## Finding the biaxial strain in the (001) plane that gives CsLiSnN2 (P-4m2) a set band gap

Using WC in Elk, we searched for the biaxial strain in the (001) plane giving a band gap of 0.45 eV for CsLiSnN2 (P-4m2), to within 0.01 eV. All structures had first been relaxed with PBEsol. The available runs covered -0.5, 0, +0.5 and +1 % and no other settings.

Starting at 0 %, we obtained 0.56 eV. As the value was too high and the direction unclear, we made a second run at -0.5 %. The result was 0.61 eV.

Following a straight line through the previous two runs to about +1.10 %, we ran at the nearest setting, +1 %, and obtained 0.45 eV. This was within the tolerance, and the search ended after three runs.